### Finding the pressure that gives Zn2GaAgO4 (P2/m) a chosen mean nearest-neighbour distance

At which pressure does the mean nearest-neighbour distance of Zn2GaAgO4 (P2/m) reach 2.0287 Å, to within 0.0010 Å? Calculations with PET-OMat-S in UPET answer the question. The available runs cover 0, 2, 4 and 6 GPa and nothing in between.

Starting from 0 GPa, the calculation gives 2.0318 Å. It is known that pressure usually brings the atoms closer together. With the current value too high, the search moves to 4 GPa and obtains 2.0210 Å. The last two results, joined by a straight line, suggest about 1.1 GPa. At 2 GPa, the nearest setting on offer, the value is 2.0269 Å. The result for 0 GPa and the result for 2 GPa lie on either side of 2.0287 Å, and these two settings are neighbours, so nothing in between is available. Neither value is within the tolerance. The closest is 2.0269 Å, obtained with 2 GPa, and a straight line between the two results reaches the target at about 1.3 GPa.